## Tuning WMo2 (CdI2 type) to a chosen density of states near the Fermi level by varying the thickness of a film with (10-10) faces

Our aim is a density of states near the Fermi level of 0.70 states/eV per atom for WMo2 (CdI2 type), within 0.02 states/eV per atom. The setting to vary is the thickness of a film with (10-10) faces, and each run is a PBEsol calculation in GPAW. Runs can be done at 3.8, 7.7, 11.5 and 15.4 Å, but not at any setting in between or beyond.

The search begins at 15.4 Å, with a result of 0.64 states/eV per atom.

The first run used the setting at one end of the range, and its value came out too low. That leaves only settings on one side, so the next run uses 11.5 Å. It gives 0.70 states/eV per atom.

That is close enough to the target of 0.70 states/eV per atom, so the search ends after two runs.